Finding the strain along the line at right angles to a shortest lattice vector under uniaxial stress that gives ZrTiSe2S2 (single layer) a desired mean nearest-neighbour distance

This section seeks the strain along the line at right angles to a shortest lattice vector under uniaxial stress at which ZrTiSe2S2 (single layer) attains a mean nearest-neighbour distance of 2.5142 Å, to within 0.0004 Å, using PBE as implemented in CP2K. Calculations are available only at 0, +0.5, +1 and +2 %, so the answer can be given only in terms of these settings.

The search begins at +1 %, where the calculation yields 2.5165 Å.

The value obtained so far is too high, and since stretching a crystal usually moves its atoms apart, the next run was placed at 0 %, which gave 2.5124 Å.

From a straight line through the last two results, the target should be reached at about +0.44 %, and the run at the nearest available setting, +0.5 %, yields 2.5144 Å.

This falls within the tolerance around the target of 2.5142 Å, so the search closes after three runs.

All of the calculations mentioned in this section are gathered in the following table, which preserves the order in which they were made.

| strain (%) | mean nearest-neighbour distance (Å) |
|---|---|
| 1 | 2.5165 |
| 0 | 2.5124 |
| 0.5 | 2.5144 |